We search 10 crystals that contain titanium for one with a formation energy of -0.5201 eV/atom, within 0.1000 eV/atom, computing candidates one by one with r2SCAN in GPAW 26.7.0.

Below, each candidate is listed with its mean nearest-neighbour distance from earlier calculations.

| candidate | mean nearest-neighbour distance (Å) |
|---|---|
| BaTiO3 (cubic perovskite) | 2.169 |
| TiFe (CsCl type) | 2.549 |
| HfTiMo2S8 (C2/m) | 2.436 |
| ZrTiSi2Ge2 (P2) | 2.610 |
| TiW (R-3m) | 2.849 |
| Ti3Al (P6_3/mmc) | 2.816 |
| TiWSi2Ge2 (C2) | 2.534 |
| SrCaTi2O6 (Imm2) | 2.033 |
| TiAu (P4/nmm) | 2.724 |
| TiAl3Co3W (R-3m) | 2.621 |

Guiding the search is a trend seen earlier in crystals that contain titanium, whose members with a larger mean nearest-neighbour distance mostly show a higher formation energy.

For TiW, the first candidate, the result is 0.2876 eV/atom. Above target, so we choose a smaller mean nearest-neighbour distance. TiAu (2.724 Å) gives -0.4755 eV/atom. That matches the target of -0.5201 eV/atom, and the search among crystals stops here.